**Search for a target ionisation energy among films that contain fluorine**

To find which of 13 films that contain fluorine reaches an ionisation energy of 6.1 eV to within 0.1 eV, candidates were calculated in turn using PBE as implemented in SIESTA.

For each candidate, the band gap had already been calculated. These values are as follows.

```
candidate       crystal structure                     film  band gap (eV)
YF3(10-10)                  P-3m1                   17.0 Å            7.2
CdF2(111)                fluorite                    9.5 Å            3.1
Cs2TlFeF6(110)              Fm-3m                    6.6 Å            1.7
Al4N3F3(100)                   C2                    4.1 Å            0.3
CaF2(111)                fluorite                   15.6 Å            7.0
PbF2(111)                fluorite                    6.9 Å            4.5
HfNF(001)                     P-1                   15.9 Å            1.9
LaH2F(11-20)               P6/mmm                    4.1 Å            3.3
K2NaF3(110)                     –  11 Å, Na at the surface            4.7
YOF(0001)                    R-3m                    6.3 Å            5.0
NaFeF3(110)                  Cmcm                   12.1 Å            0.2
Cs2SiF6(110)                Fm-3m                    9.4 Å            6.8
Cs2ScInF6(110)              Fm-3m                    6.7 Å            4.6
```

Among films that contain fluorine, a larger band gap has in earlier results mostly gone with a higher ionisation energy, which served as a guide in choosing the next candidate.

For K2NaF3(110), the first crystal calculated, the ionisation energy is 5.9 eV. This is too low, so a crystal with a larger band gap is taken next: Cs2SiF6(110), with a band gap of 6.8 eV. It gives 7.6 eV. From the last two results, a linear estimate points to a band gap of about 4.9 eV. Among the crystals not yet calculated, YOF(0001) lies nearest, at 5.0 eV, and gives 6.1 eV. Its result meets the target of 6.1 eV within the tolerance, which identifies it as the crystal sought.